## The minimum direct gap of CaTiO3 (I4/mcm) as a function of the strain along [110] under uniaxial stress

The question is at which strain along [110] under uniaxial stress the minimum direct gap of CaTiO3 (I4/mcm) reaches 3.880 eV, to within 0.005 eV. Calculations with the unnamed plane-wave code at the HSE06 level are used to answer it. Calculations are, however, available only at -1.5, -0.75, 0, +0.75 and +1.5 %, so the answer must be drawn from these settings alone.

We begin at 0 %, which gives 3.855 eV. To learn how the value responds, a second calculation is carried out at +1.5 %, the first having come out too low. It yields 3.806 eV. On a linear estimate, the target should be met at approximately -0.77 %. The closest setting on offer is -0.75 %, and there the result is 3.882 eV. This agrees with the target of 3.880 eV to within the tolerance, and the search ends after three runs.

A complete record of the runs, in the order made, is given in the table below.

```
strain (%)	minimum direct gap (eV)
0	3.855
1.5	3.806
-0.75	3.882
```